The goal is a volume per atom of 24.92 Å³ for InP (zinc blende), with a tolerance of 0.02 Å³, and the setting we vary is the biaxial strain in the (001) plane. Each run is a Vashishta calculation in LAMMPS. Runs exist for -1.5, -1, -0.5 and 0 %. Those are the only settings we can pick from.

We start at -0.5 % and get 25.15 Å³.

The current value is too high. It is known that stretching a crystal usually gives it more volume. Following that, the next setting is -1.5 %, with a result of 24.92 Å³.

At -1.5 %, with 24.92 Å³, we're within the tolerance, and we can stop after two runs.